We want the pressure at which AlBiO3 (cubic perovskite) has a volume per atom of 10.426 Å³, with a tolerance of 0.030 Å³. Each run is a PBE calculation in the unnamed plane-wave code. The available settings are 0, 2.5, 5 and 10 GPa. Values between them cannot be run.

Starting at 5 GPa, the calculation gives 10.649 Å³. At this point the result is too high. It is known that pressure lowers the volume per atom. Applying this, the next setting is 10 GPa, and the run gives 10.408 Å³.

No further runs are needed, because this value is within the tolerance. In total, the search took two runs. If we interpolate between the runs, the setting for exactly 10.426 Å³ is about 9.63 GPa.